At which pressure does MgZn2O3 (Imm2) reach a change in volume per atom of −3.380 %, within 0.400 %? This is determined by calculations with MACE-MPA-0 in MACE. The permitted settings are 5, 10, 15 and 20 GPa. No other values can be requested.

The search starts at 10 GPa, which gives −6.710 %. Since the result falls short of the target and one run cannot show the trend, 5 GPa is tried next. Result: −3.622 %. That lies within the tolerance, so no further runs are made.